We looked for the share of Al replaced by Ga that brings the mean nearest-neighbour distance of AlN (wurtzite) to 1.928 Å, with a tolerance of 0.003 Å, using PBEsol in the unnamed plane-wave code. Our choice was restricted to the settings we could actually run, which were 0, 25, 50, 87.5 and 100 %.

At 100 %, the result is 1.946 Å. The value from the first run, at the extreme setting, was too high. With only one direction left to go, we moved on to 50 %. This run gave 1.905 Å. Drawing a straight line through the last two results puts the target near 78 %, so we ran the closest available setting, 87.5 %, and got 1.928 Å. This meets the target: at 87.5 %, the value is 1.928 Å, which is close enough to 1.928 Å. We needed three runs in total.